### Selecting one of the films with (110) faces that contain tungsten by its surface energy

Calculations with PBEsol in VASP 6.6.1 were made one candidate at a time to find which of 12 films with (110) faces that contain tungsten had a surface energy of 2.62 J/m², with a tolerance of 0.05 J/m². Previous calculations supplied the mean nearest-neighbour distance of all candidates, which are set out in the following table.

| candidate | crystal structure | film | mean nearest-neighbour distance (Å) |
|---|---|---|---|
| WAs(110) | I4_1md | 7.1 Å | 2.49 |
| WSi2(110) | I4/mmm | 6.8 Å | 2.53 |
| AgW4(110) | I4/mmm | 9.1 Å | 2.56 |
| WB(110) | I4_1/amd | 5.5 Å | 2.06 |
| W2Mo3(110) | C2/m | 12.6 Å | 2.62 |
| FeW3(110) | Fm-3m | 8.7 Å | 2.59 |
| WSiGe(110) | I4mm | 6.9 Å | 2.54 |
| TaWMo2(110) | Heusler | 6.7 Å | 2.68 |
| WMoN(110) | I4_1md | 4.5 Å | 1.97 |
| TiNi2W(110) | P4/mmm | 7.5 Å | 2.51 |
| W3Mo4(110) | C2/m | 12.9 Å | 2.63 |
| NbW4(110) | I4/mmm | 9.0 Å | 2.67 |

Previous results had indicated that, among films with (110) faces that contain tungsten, a larger mean nearest-neighbour distance usually meant a higher surface energy, and candidates were chosen with this in view. Starting with WAs(110), the calculation gave 1.58 J/m². Since the result was too low, the search moved to TaWMo2(110), a crystal with a larger mean nearest-neighbour distance of 2.68 Å. Its value was 3.33 J/m². A straight line through the two most recent results met the target at a mean nearest-neighbour distance of about 2.60 Å. Since FeW3(110) came nearest with 2.59 Å, it was taken next and gave 3.23 J/m². This was too high, so a crystal with a smaller mean nearest-neighbour distance was taken next: TiNi2W(110), whose mean nearest-neighbour distance was 2.51 Å. It gave 2.63 J/m². This crystal was therefore the one sought, and the search ended after four runs.